This memo records a search among 16 crystals of space group P3m1 for a mean nearest-neighbour distance of 2.08 Å within 0.03 Å, calculating one candidate at a time with PET-MAD-S 1.6 in UPET.

The mean atomic mass of each candidate is already known and is listed below.

```
candidate      mean atomic mass (u)
Si4GePb                        65.4
ZrV5CN5                        35.7
Zn5PbTe5Se                    104.3
YScGaN3                        40.9
AlGa2In3As3N3                  64.8
LuCuS2                         75.7
ZnCd2S3                        64.4
Hg3Pb3Te4Se2                  157.6
Ga5InP6                        54.1
In2BAs2N                       67.4
Y2Nb2SeSN4                     53.1
Ta2NbCrN4                      70.4
Ga3In2AuSb6                   113.9
Ge2Sn9C                       102.1
AlGa3In2Sb6                    99.7
CdPbTeS                       119.8
```

The choice of candidate follows a trend seen in earlier results for crystals of space group P3m1. There, a higher mean atomic mass mostly comes with a larger mean nearest-neighbour distance. Si4GePb is calculated first. Its mean nearest-neighbour distance is 2.41 Å. The result is above the target, so the next candidate has a lower mean atomic mass: ZrV5CN5, at 35.7 u. It gives 2.06 Å. This crystal is the one sought. The search is complete.